Which of 12 crystals that contain vanadium has a bulk modulus of 248 GPa, within 5 GPa? To find out, the bulk modulus was calculated for one candidate after another with PET-MAD-S 1.6 in UPET.

Values of the formation energy from earlier calculations are available for all the candidates and are listed in the table.

| candidate | formation energy (eV/atom) |
|---|---|
| NbV2CN2 (Pm) | -0.836 |
| V3WP4 (P-3m1) | -0.774 |
| Ti2VWSi8 (C222) | -0.439 |
| TaV6 (I4/mmm) | 0.005 |
| Nb4VC2N3 (P-6m2) | -0.969 |
| HfV3N4 (R-3m) | -1.338 |
| VMoSi3Ge (Amm2) | -0.310 |
| VPd2 (Immm) | -0.266 |
| TaV2C3 (Immm) | -0.623 |
| VZn2Al (P4/mmm) | -0.190 |
| TiVSi2 (R-3m) | -0.257 |
| HfTi2VN4 (Pmm2) | -1.726 |

Earlier results for crystals that contain vanadium show that those with a higher formation energy mostly have a lower bulk modulus, and this was used to guide the choice of candidates.

I began with HfTi2VN4, which gives 262 GPa. As this is too high, a crystal with a higher formation energy was needed, and Nb4VC2N3, at -0.969 eV/atom, gives 251 GPa. As this falls within the tolerance, this crystal is the one sought, and no further crystals were examined.